**Searching among crystals of space group Imm2 that contain sulfur for a chosen formation energy**

The aim is to find which of 12 crystals of space group Imm2 that contain sulfur has a formation energy of −0.5755 eV/atom, within 0.0300 eV/atom. The formation energy is calculated with PBEsol in GPAW 26.7.0, one candidate at a time.

The volume per atom of each candidate is already known from earlier calculations and is listed in the table below.

| candidate | volume per atom (Å³) |
|---|---|
| ZnHg2Te2S | 29.0 |
| Cd2HgTe2S | 30.8 |
| Cs4SnTeS3 | 40.0 |
| Sn5Te2Se2S | 27.5 |
| Nb2GeS | 16.1 |
| ReSnTe2S2 | 27.1 |
| Zn5SeS4 | 19.8 |
| SnPb2TeS2 | 27.5 |
| Sn2SeS3 | 23.9 |
| Mg3TeSeS | 27.0 |
| Zn3TeSeS | 23.0 |
| Ti2SO | 12.2 |

Previous work on crystals of space group Imm2 that contain sulfur indicates that a larger volume per atom usually accompanies a higher formation energy. This relation helps decide which candidate to try next.

1. Starting with Cd2HgTe2S, we obtain −0.3348 eV/atom.
2. As the result exceeds the target, we turn to a crystal with a smaller volume per atom, namely ReSnTe2S2 (27.1 Å³), which yields −0.2613 eV/atom.
3. The result for ReSnTe2S2 moved away from the target, contrary to the rule of thumb, so the volume per atom is evidently not all that counts. The search continues. To bring the value down toward the target, we move to a smaller volume per atom with Zn3TeSeS, whose volume per atom is 23.0 Å³. Its result is −0.5951 eV/atom.

That value is close enough to the target of −0.5755 eV/atom, so this crystal is the one sought.